The question is which of 12 crystals that contain bismuth reaches a maximum zone-centre phonon frequency without LO shift of 269.56 cm⁻¹, to within 20.00 cm⁻¹. Each candidate is calculated separately with PET-OMat-S, using UPET. The following table gives the bulk modulus of the candidates, taken from earlier calculations.

| candidate | structure | bulk modulus (GPa) |
|---|---|---|
| AlNiPdBi | Pmn2_1 | 103.13 |
| NiPdBi2 | P-3m1 | 87.58 |
| Ru4BiP | P4mm | 147.06 |
| ScBiN2 | C2/m | 132.45 |
| Cu3Bi | Pmmn | 86.83 |
| NiCuSnBi | Pmm2 | 80.33 |
| NaScBi2As2 | Pmm2 | 33.85 |
| AlIn3BiAs3 | Amm2 | 44.58 |
| FeRuBi2O6 | R3 | 104.10 |
| RbBiTe2 | R-3m | 24.19 |
| YBi | rock salt | 51.10 |
| Sn2Bi2Se5 | Cm | 30.55 |

To decide which candidate to try, we use what is known about crystals that contain bismuth. Earlier results show that those with a higher bulk modulus mostly have a higher maximum zone-centre phonon frequency without LO shift. The first candidate is YBi. Its maximum zone-centre phonon frequency without LO shift comes out as 131.87 cm⁻¹. To raise the result, we choose a higher bulk modulus. The candidate Cu3Bi (86.83 GPa) gives 213.78 cm⁻¹. From the last two results, a straight line points to a bulk modulus near 111.16 GPa. FeRuBi2O6 is nearest among those left, with 104.10 GPa, and gives 608.81 cm⁻¹. Linear estimate from the last two results: bulk modulus about 89.27 GPa. The nearest remaining candidate, NiPdBi2 at 87.58 GPa, gives 197.63 cm⁻¹. The result is below the target. The next choice is a crystal with a higher bulk modulus: AlNiPdBi, at 103.13 GPa. It gives 278.38 cm⁻¹. The result lies within the tolerance around the target, which makes this crystal the answer to the search.